### Bulk modulus among crystals of the CsCl type

Which of these 13 crystals of the CsCl type reaches a bulk modulus of 70.1 GPa? A miss of up to 8.0 GPa is allowed. We compute the bulk modulus of one candidate after another, using PET-OMat-S in UPET 0.3.1. The table shows the volume per atom for every candidate, taken from earlier calculations.

```
candidate  volume per atom (Å³)
ScCd                      22.28
LiPb                      22.69
FeRh                      13.54
FeW                       13.63
MnW                       13.50
TaCo                      14.56
YHg                       25.85
BeNi                       8.82
TiZn                      15.57
AlRu                      13.57
PtBi                      21.82
LiAg                      16.10
MnFe                      11.09
```

Among crystals of the CsCl type, a larger volume per atom mostly goes with a lower bulk modulus. We use this to choose the next candidate.

Start with FeRh. The calculated bulk modulus is 188.9 GPa. The result is above the target. We move to ScCd, with a larger volume per atom of 22.28 Å³. Its result is 65.5 GPa. That matches 70.1 GPa. The search ends after two runs.